Finding a target effective electron mass among crystals of space group Imm2

This search goes through 13 crystals of space group Imm2 to find an effective electron mass of 0.8 mₑ, within 0.1 mₑ. We calculate the effective electron mass with PBE in GPAW for one crystal at a time. We use crystal structures that PBEsol relaxed beforehand.

Earlier calculations give the band gap of each candidate, as the following table lists.

```
candidate,band gap (eV)
MgCd2Te3,1.30
Ga5As3P2,1.04
Au4Br3Cl,1.93
BaSrCdO3,0.77
AlGaInAs3,0.55
Au4BrCl3,1.87
Ag5IBrCl3,0.71
MgCd2Se3,1.23
HfTiSi2O8,1.92
Al3SbAs2,1.07
Ge2N2O,2.76
AlGaTlP3,0.95
SrTi2PbO6,2.15
```

Earlier results for crystals of space group Imm2 guide the search. In these crystals, the effective electron mass is mostly larger when the band gap is larger.

For HfTiSi2O8, the first candidate, the calculated effective electron mass is 2.0 mₑ. The result lies above the target. We therefore turn to Ag5IBrCl3, whose band gap of 0.71 eV is smaller, and obtain 0.2 mₑ. A straight line through the last two results puts the target at a band gap of about 1.11 eV. Among the crystals left, Al3SbAs2 comes nearest with 1.07 eV, and it gives 0.3 mₑ. Since the value is too low, we choose Au4BrCl3, with a larger band gap of 1.87 eV. The calculation gives 0.7 mₑ. With this result, the search has found the crystal it needs.